To find which of 9 crystals of space group Fmmm reaches a Fermi velocity of 7.865 ×10⁵ m/s within 0.100 ×10⁵ m/s, the candidates are calculated one by one with r2SCAN in VASP 6.6.1. Prior to the calculations reported here, each structure was relaxed with PBE.

Already known for all candidates, the mean atomic mass is collected in the table below.

```
candidate	mean atomic mass (u)
TaW2	182.88
TaMo2	124.28
GeSn	95.67
Fe2Co	56.87
Fe2Pd	72.70
NbW2	153.53
TiMo2	79.92
WMo2	125.25
FeMo2	82.58
```

Earlier results for crystals of space group Fmmm show that those with a higher mean atomic mass mostly have a higher Fermi velocity. This guides the choice among the candidates. The first candidate is FeMo2, with a Fermi velocity of 5.711 ×10⁵ m/s. Too low a result points to a higher mean atomic mass, and WMo2, at 125.25 u, is calculated next, yielding 7.947 ×10⁵ m/s. This crystal is therefore the one that was sought.